Aim of this experiment: find the strain along [010] under uniaxial stress that brings the transverse strain of Si13Ge (Cm) to 0.178 % (tolerance 0.030 %). Method: r2SCAN, as implemented in VASP 6.6.1. In this protocol, the allowed settings are fixed to -1.6, -0.8, +0.8 and +1.6 %. Intermediate settings cannot be run.

The starting point is -1.6 %, with a result of 0.318 %. Known from physics: a crystal that is stretched in one direction usually shrinks across it. With the current value too high, the search moves to +0.8 % and obtains -0.160 %. A straight line through the two latest points gives about -0.90 %. We run the nearest available setting, -0.8 %, and get 0.159 %. The result is within the tolerance, which completes the search. In total we made three runs.